There are 14 crystals with the fluorite structure to choose from, and the one wanted has a volume per atom of 15.5 Å³, to within 0.6 Å³. Its volume per atom is found by calculations with PBEsol in VASP, done for one candidate after another. The following table gives the mean atomic mass of all candidates, which is known beforehand.

```
candidate  mean atomic mass (u)
LuH2                         59
CdO2                         48
WSe2                        114
AgO2                         47
TcP2                         53
RhO2                         45
WS2                          83
CoSi2                        38
MgH2                          9
PbO2                         80
TiTe2                       101
NiSi2                        38
CdF2                         50
SnSe2                        92
```

Earlier results for crystals with the fluorite structure show that those with a higher mean atomic mass mostly also have a larger volume per atom. This was used to guide the choice of candidates.

The first candidate is CdF2, and its volume per atom comes out as 13.1 Å³. The value is too low. The next choice is therefore TcP2, which has a higher mean atomic mass of 53 u, and its result is 15.1 Å³. Since this lies within the tolerance, this crystal is the one being searched for.